The aim was to find which of 10 crystals of space group P3m1 that contain arsenic had a minimum direct gap of 0.834 eV, within 0.030 eV. The minimum direct gap was calculated with WC in FLEUR, one candidate at a time. The crystal structures had been relaxed beforehand with PBE. The table below gave the known mean atomic mass of each candidate.

| candidate | mean atomic mass (u) |
|---|---|
| Al2GaAs2P | 51 |
| Ga2AsP | 61 |
| Al2GaAs3 | 58 |
| Ga5InAs3P3 | 65 |
| AlGa2AsP2 | 51 |
| AlInAsP | 62 |
| AlGa2As3 | 65 |
| AlIn2AsP2 | 66 |
| Ga4AsP3 | 56 |
| Al2AsP | 40 |

Among crystals of space group P3m1 that contain arsenic, a higher mean atomic mass had mostly gone with a smaller minimum direct gap in earlier results, and the candidates were chosen accordingly.

The search started with AlInAsP, for which the result was 0.540 eV. The result fell short of the target, and Ga4AsP3, whose mean atomic mass was 56 u, was chosen for its lower mean atomic mass. It gave 0.813 eV. This was the crystal that had been looked for, and the search ended.